**Search over biaxial strain in the (11-20) plane for a chosen maximum zone-centre phonon frequency without LO shift of SiC (P3m1)**

Calculations with PBEsol in the unnamed code are used to find the biaxial strain in the (11-20) plane at which SiC (P3m1) has a maximum zone-centre phonon frequency without LO shift of 905.43 cm⁻¹, within 6.00 cm⁻¹. Calculations can be performed at -1.5, 0, +1.5 and +3 % only.

The initial run is made at 0 % and gives 922.03 cm⁻¹. With one result too high and no direction known, the next run goes to +1.5 %. It gives 890.67 cm⁻¹. Between 0 % and +1.5 % the result passes the target of 905.43 cm⁻¹, but both values stay outside the tolerance and no further setting is available. The best result is 890.67 cm⁻¹, at +1.5 %. A straight line through the two results reaches the target at about +0.8 %.